Which of 8 crystals that contain lead has a volume per atom of 28.53 Å³, to within 0.50 Å³? The volume per atom is calculated for one candidate after another with PET-OMat-S in UPET.

Each candidate comes with a known mean atomic mass, listed here.

| candidate | structure | mean atomic mass (u) |
|---|---|---|
| Fe2PbAs2H2O10 | C2/m | 37.1 |
| CdPb4Te5 | C2/m | 157.9 |
| Ni3Pb2 | R-3m | 118.1 |
| CsPbF3 | cubic perovskite | 79.4 |
| Pb2SeS | C2/m | 131.4 |
| Zn2Pb2Se3S | Pm | 101.8 |
| CaAl2SiPb | P3m1 | 65.9 |
| GePb4C3 | Amm2 | 117.2 |

Earlier results for crystals that contain lead show that those with a higher mean atomic mass mostly have a larger volume per atom. This guides the choice among the candidates.

A first calculation on Zn2Pb2Se3S yields 25.04 Å³.

Since the result is too low, Ni3Pb2 is chosen next for its higher mean atomic mass of 118.1 u, and it gives 17.06 Å³.

This moved away from the target. Clearly mean atomic mass is not the only factor, as Ni3Pb2 shows, and the search continues. Since the result is too low, CdPb4Te5 is chosen next for its higher mean atomic mass of 157.9 u, and it gives 34.08 Å³.

Next, Pb2SeS is chosen, since its mean atomic mass of 131.4 u lies nearest to the 144.9 u given by a straight line through the last two results. It gives 28.53 Å³.

Here the result is within the tolerance around the target 28.53 Å³, so this is the crystal sought.